Which pressure gives Ni8SiGe3 (Imm2) a lattice parameter c of 6.819 Å, within 0.005 Å, is the question here, and calculations with PBEsol in VASP 6.6.1 settle it. Runs are available at 0, 3, 6 and 12 GPa and at no other settings.

We begin at 0 GPa and obtain 6.844 Å. The search now has a value that is too high. Because pressure usually shortens the lattice parameters, it turns to 6 GPa, and this run produces 6.789 Å. The two most recent runs define a straight line that meets the target at about 2.7 GPa. The run at 3 GPa, the nearest available setting, gives 6.816 Å. The value now falls within the tolerance, which ends the search after three runs.